The aim is to find, among 10 crystals of space group Imm2, one with a minimum optical phonon frequency of 26.2 cm⁻¹ (tolerance 2.0 cm⁻¹). Candidates are calculated one by one using PET-OMAD-S in UPET 0.3.1.

For each candidate, the volume per atom is already known from earlier calculations and is given here.

```
candidate    volume per atom (Å³)
Ga2BAs2P                    18.33
Si4Ge5Sn                    22.47
In3BiTe4Se2                 28.37
Hg3TeSeS                    29.46
In3SbAsP                    29.23
AlGa2As3                    22.80
TiMo3CN                     11.95
Zn2PbTe2Se                  31.06
SiGe3Sn2                    26.01
BeCd2SeS2                   21.79
```

Earlier work on crystals of space group Imm2 suggests that their volumes per atom and minimum optical phonon frequencies mostly move in opposite directions, a larger volume per atom going with a lower minimum optical phonon frequency. That guided the selection here.

Starting with SiGe3Sn2, the calculated minimum optical phonon frequency is 51.8 cm⁻¹. With the result too high, the next choice is Hg3TeSeS, which has a larger volume per atom (29.46 Å³). The calculation gives 11.3 cm⁻¹. Draw a straight line through the last two results. It reaches the target near a volume per atom of 28.19 Å³. The closest remaining candidate is In3BiTe4Se2 (28.37 Å³), and it gives 25.2 cm⁻¹. This crystal is therefore the one sought, and the search ends here.